The ionisation energy of In4SbAsP2 (Cm) is to be brought to 4.966 eV, within 0.006 eV, by choosing the thickness of a film with (010) faces. Each run is a PBE calculation in Quantum ESPRESSO 7.5. The runs are restricted to 4.4, 6.6, 8.7 and 10.9 Å, and no other settings are available.

We start at 8.7 Å and obtain 4.948 eV. The result is too low. To find the direction a second run is needed: at 6.6 Å it gives 4.963 eV. This is within the tolerance of the target, so the search ends here.